### Selecting from crystals that contain indium by their longitudinal speed of sound

Using PBEsol in VASP 6.6.1, we calculate the longitudinal speed of sound of 11 crystals that contain indium one at a time until one comes to 6.65 km/s, within 0.10 km/s.

The mean atomic mass of each candidate is already known and is listed below.

\begin{tabular}{lrr}
\hline
candidate & structure & mean atomic mass (u) \\
\hline
AlIn2SbAs2 & I-4m2 & 88.0 \\
LuInO3 & R-3c & 67.6 \\
YIn & CsCl type & 101.9 \\
YInO3 & R3c & 50.3 \\
LuInCuAu & F-43m & 137.6 \\
Ga3In2Sb5 & I-4m2 & 104.8 \\
In2S3 & Imm2 & 65.2 \\
GaInN2 & Cm & 53.1 \\
Ga3InN4 & P-4m2 & 47.5 \\
ZnIn2SeS3 & Cm & 67.2 \\
Ga2InP3 & I-4m2 & 57.9 \\
\hline
\end{tabular}

For crystals that contain indium, earlier results suggest that the longitudinal speed of sound is mostly lower where the mean atomic mass is higher. We let this guide the search.

The first candidate is LuInCuAu, and its longitudinal speed of sound comes out as 3.47 km/s.

The result is below the target, so we pick a crystal with a lower mean atomic mass. In2S3, at 65.2 u, gives 3.11 km/s.

For In2S3 the result moved the wrong way, against the rule of thumb, which shows that the mean atomic mass does not settle everything. The search continues. To bring the result up, we choose Ga3InN4, whose mean atomic mass is lower at 47.5 u. The calculation gives 6.72 km/s.

This is the crystal we were looking for, and the search ends here.